The task is to pick, from 13 crystals of two elements, one with a density of 3.169 g/cm³, allowing 0.400 g/cm³ either way. The density of each candidate is calculated with PBE in the unnamed plane-wave code, one at a time.

The mean atomic mass is already known for every candidate and is listed in the table below.

| candidate | structure | mean atomic mass (u) |
|---|---|---|
| Al2C | P6/mmm | 21.99 |
| Cd4Se | P-4m2 | 105.72 |
| Si2C | P-6m2 | 22.73 |
| HfRu5 | F-43m | 113.97 |
| Sn3Se | Fm-3m | 108.78 |
| Sn3C | Cu3Au type | 92.04 |
| ZrC3 | R32 | 31.81 |
| W3Se2 | P-3m1 | 141.89 |
| CsEu | WC type | 142.44 |
| MgTe4 | R-3m | 106.94 |
| La3Zr | Fm-3m | 126.99 |
| Au3Br | P6_3/mmc | 167.70 |
| Co2S | P6/mmm | 49.98 |

A useful guide here comes from earlier results for crystals of two elements. In these, a higher mean atomic mass is mostly found together with a higher density, and we chose candidates accordingly. The first candidate is Sn3C, and its density comes out as 6.844 g/cm³. That is too high. The next candidate should have a lower mean atomic mass, so we choose Co2S, with 49.98 u, and obtain 6.386 g/cm³. This is too high, so we next take a crystal with a lower mean atomic mass: Al2C, whose mean atomic mass is 21.99 u. It gives 2.530 g/cm³. A straight line through the last two results puts the target at a mean atomic mass of about 26.63 u. Of the candidates left, Si2C comes nearest, with 22.73 u, and it gives 2.912 g/cm³. This crystal fulfils the target of 3.169 g/cm³. It is the one we were looking for, found after four runs.